Searching films with (11-20) faces for a specified ionisation energy

This search looks for a crystal with an ionisation energy of 5.341 eV, within 0.060 eV, among 12 films with (11-20) faces. Each candidate is calculated separately with PBE as implemented in VASP 6.6.1. The band gap of each candidate is known from earlier calculations and is listed below.

| candidate | crystal structure | film | band gap (eV) |
|---|---|---|---|
| MgZn3SeS3(11-20) | R3m | 9.9 Å | 2.3 |
| AlInSbP(11-20) | R3m | 4.3 Å | 1.6 |
| Al2Ga2SbAs3(11-20) | R3m | 6.2 Å | 0.3 |
| Al2SbAs(11-20) | P3m1 | 6.3 Å | 0.6 |
| SiGe3Sn2(11-20) | P3m1 | 4.2 Å, H-capped | 1.6 |
| MgCdS2(11-20) | P3m1 | 4.1 Å | 2.9 |
| CaCN2(11-20) | R-3m | 5.6 Å | 2.4 |
| HgSe(11-20) | wurtzite | 6.6 Å | 1.0 |
| ZnCdO2(11-20) | P3m1 | 5.2 Å | 1.1 |
| InN(11-20) | wurtzite | 9.0 Å | 0.4 |
| KYF4(11-20) | R-3m | 6.0 Å | 6.2 |
| LiGaS2(11-20) | R3m | 3.6 Å | 3.2 |

Earlier results for films with (11-20) faces show that those with a larger band gap mostly have a higher ionisation energy. This guides the choice of candidates.

The search begins with LiGaS2(11-20), which gives 6.537 eV.

The result is too high. The next candidate therefore has a smaller band gap: HgSe(11-20), at 1.0 eV, which gives 5.585 eV.

Joining the two latest results by a straight line gives a band gap of roughly 0.4 eV for the target. Among those left, InN(11-20), with 0.4 eV, lies nearest. Its result is 5.342 eV.

The result agrees with the target of 5.341 eV within the tolerance, and this crystal is therefore the one that was sought.